A band gap of 2.3 eV, within 0.1 eV, is looked for among 9 crystals of space group Pmm2. Candidates are calculated singly with PBE in CP2K.

Values of formation energy, known for each candidate from previous calculations, are summarised in the following table.

| candidate | formation energy (eV/atom) |
|---|---|
| Sr2NbSbO6 | −2.3215 |
| ZrTaSiGe | −0.3340 |
| Si2Ge3SnPbC | 0.3567 |
| SiGe3O8 | −1.7306 |
| Zr2HfTiO8 | −3.2931 |
| HfSi2Ge2Sn3O16 | −1.8930 |
| BaSrHf2O6 | −3.4315 |
| AlGa3In2Sb6 | −0.1566 |
| Ag5AuSn2 | −0.0278 |

Previous calculations on crystals of space group Pmm2 mostly show a smaller band gap for those with a higher formation energy. The search was guided accordingly. AlGa3In2Sb6 is calculated first, and its band gap comes out as 0.0 eV. The value lies below the target, and a candidate with a lower formation energy is taken: Sr2NbSbO6 (−2.3215 eV/atom), which gives 0.9 eV. Too low a value is found, so the search moves to a lower formation energy. For BaSrHf2O6, with −3.4315 eV/atom, 3.6 eV is obtained. The linear estimate from the last two results is a formation energy of about −2.8971 eV/atom. The remaining candidate nearest to that is Zr2HfTiO8, at −3.2931 eV/atom, and it gave 2.3 eV. The target of 2.3 eV is met within the tolerance, so this crystal is the one that was looked for.